Finding a given effective hole mass among crystals that contain aluminium

Goal: an effective hole mass of 0.288 mₑ, within 0.020 mₑ, among 9 crystals that contain aluminium. Method r2SCAN, program unnamed, one crystal per run. Band gap for each candidate, from earlier calculations:

| candidate | structure | band gap (eV) |
|---|---|---|
| NaZn2AlTe4 | I-42m | 1.72 |
| Al6SbAs5 | P3m1 | 0.87 |
| Al3CuP2Se2 | P-4m2 | 1.20 |
| YAl3In2N6 | P3m1 | 1.57 |
| LuYAl2O6 | P4/mmm | 3.50 |
| Al2Ga2Sb3As | R3m | 0.69 |
| LaAl2RuO6 | R32 | 1.09 |
| Al5Sb2P3 | R3m | 0.48 |
| Al2Ga3InAs6 | P31m | 0.90 |

The choice of candidates relies on earlier results for crystals that contain aluminium, in which a larger band gap has mostly come with a larger effective hole mass.

1. Run 1, LaAl2RuO6: effective hole mass 2.542 mₑ.
2. Above target. The next candidate, Al5Sb2P3, has a smaller band gap of 0.48 eV and returns 0.300 mₑ.

Accepted as the crystal looked for. Total: two runs.